Among 9 crystals that contain carbon, one with a bulk modulus of 256 GPa, within 4 GPa, was to be found. Candidates were calculated one at a time with PET-OMAD-S in UPET 0.3.1.

The table below gives the formation energy for each candidate, as obtained in earlier calculations.

```
candidate   structure  formation energy (eV/atom)
Ta4BC          P4/nbm                     -0.3817
TiMoCN         P4/mmm                     -0.7571
Si3Sn2C5          R3m                      0.3004
Nb5Al2C3         R-3m                     -0.5908
HfTiWC3          P3m1                     -0.6660
Nb4CN4           I4/m                     -0.9926
TaSiC2            R3m                      0.0649
SiGe2Sn3C6         Cm                      0.5561
ZrTa2MoC2        P3m1                     -0.5326
```

Among crystals that contain carbon, earlier results indicate that the bulk modulus is mostly lower where the formation energy is higher. This served as a guide in the search.

First, TiMoCN was calculated, with a result of 262 GPa. To bring the result down, HfTiWC3 was taken next, as its formation energy of -0.6660 eV/atom is higher. It gave 276 GPa. The result for HfTiWC3 moved away from the target, against the rule of thumb, so the formation energy is not all that counts. The search was continued. To bring the result down, Ta4BC was taken next, as its formation energy of -0.3817 eV/atom is higher. It gave 257 GPa. The tolerance is met, so this is the crystal that was being looked for.